This example searches 12 films with (100) faces that contain tin for a surface energy of 0.98 J/m², within 0.05 J/m². Using UPET 0.3.1 with PET-OMAD-S, we calculate the candidates one by one.

For each candidate, the mean nearest-neighbour distance is known from earlier calculations:

| candidate | crystal structure | film | mean nearest-neighbour distance (Å) |
|---|---|---|---|
| SnO2(100) | P4_2/mnm | 11.9 Å | 2.0427 |
| SrSnP(100) | P4/nmm | 4.3 Å | 2.5859 |
| Rh2Sn(100) | Pnma | 8.3 Å | 2.5833 |
| LaCu2Sn2(100) | P4/nmm | 6.8 Å | 2.6763 |
| HfSnS4(100) | P2_1 | 12.4 Å | 2.4508 |
| Al3Sn(100) | I4/mmm | 10.6 Å | 2.9275 |
| Ni3Sn(100) | Pmmn | 8.4 Å | 2.5115 |
| SnSb(100) | Pmna | 6.0 Å | 2.9086 |
| Sn(100) | I4/mmm | 7.9 Å | 3.1587 |
| Na2CdSnTe4(100) | I-42m | 8.2 Å | 2.9078 |
| Si4Ge4SnC(100) | Imm2 | 5.7 Å | 2.2391 |
| CuAu3Sn4(100) | C2/m | 5.4 Å | 2.6391 |

Among films with (100) faces that contain tin, earlier results show a general pattern: where the mean nearest-neighbour distance is larger, the surface energy is mostly lower. This helps guide the search. The search starts with SnO2(100), which gives 1.29 J/m². Too high. Si4Ge4SnC(100), with a larger mean nearest-neighbour distance of 2.2391 Å, comes next. It yields 0.95 J/m². This matches the target within the tolerance, so this crystal is the one we were looking for.